Calculations with PBE+rVV10L, run in VASP, are used to find the biaxial strain in its plane at which Ti2Se3S (single layer) has a mean nearest-neighbour distance of 2.526 Å to within 0.001 Å. No settings other than 0, +1.5, +3 and +4.5 % are available for calculation.

A first run at 0 % yields 2.497 Å. With the result too low and given that stretching a crystal usually moves its atoms apart, the search moves to +1.5 %: 2.508 Å. A linear estimate from the last two runs puts the target near +4.0 %. The closest setting available, +4.5 %, gives 2.526 Å. This is within the tolerance, so the search ends.

For reference, the runs are tabulated here in the sequence in which they were made.

| strain (%) | mean nearest-neighbour distance (Å) |
|---|---|
| 0 | 2.497 |
| 1.5 | 2.508 |
| 4.5 | 2.526 |